Exercise: find the biaxial strain in the (11-20) plane for which the volume per atom of Ga2SbAs (R3m) equals 26.510 Å³ to within 0.040 Å³. We use PBEsol, as implemented in VASP 6.6.1. The calculations are limited to the settings 0, +0.8, +1.6 and +2.4 %.

Step 1: run at 0 %. The value is 25.616 Å³.

We have a value that is too low. It is known that stretching a crystal usually gives it more volume. That points the search toward +1.6 %. With +1.6 % we obtain 26.206 Å³.

A straight line through the last two runs reaches the target at about +2.42 %. The nearest available setting is +2.4 %. It gives 26.512 Å³.

This is within the tolerance. The search ends here.